We search 9 crystals of space group I4_1/amd for an elastic constant C44 of 166.0 GPa, with a tolerance of 5.0 GPa. Candidates are calculated one by one using PBEsol in the unnamed code.

For each candidate the volume per atom is already known from previous calculations, as shown below.

\begin{tabular}{lr}
\hline
candidate & volume per atom (Å³) \\
\hline
TiSiS4 & 18.83 \\
TaGaO4 & 11.02 \\
ZrGeO4 & 11.74 \\
TaBO4 & 8.83 \\
HfTiC2 & 11.12 \\
TaAlO4 & 10.57 \\
TiB & 10.36 \\
HfCdN2 & 12.53 \\
La2BiTe & 33.96 \\
\hline
\end{tabular}

For crystals of space group I4_1/amd, earlier results link a larger volume per atom to a lower elastic constant C44 in most cases. The choice of candidates follows this rule.

First we calculate HfCdN2: the elastic constant C44 is 100.7 GPa.

The value is too low. TaBO4, with a smaller volume per atom of 8.83 Å³, comes next and gives 162.7 GPa.

The result matches the target of 166.0 GPa, so this is the crystal sought. The search ends after two runs.